This entry determines, by PBEsol calculations in Quantum ESPRESSO 7.5, the share of As replaced by P at which B2SbAs (P-4m2) attains a mean nearest-neighbour distance of 2.0779 Å within 0.0040 Å. Calculations can be done at 0, 25, 50, 75 and 100 % and at no other settings.

I start at 25 % and obtain 2.1029 Å. This lies too high, but from one point I cannot tell which way the setting should move. A second run at 75 % gives 2.0648 Å. The linear estimate through the last two points is 58 %. Taking the nearest available setting, 50 %, I obtain 2.0783 Å. This is within the tolerance, so I stop here.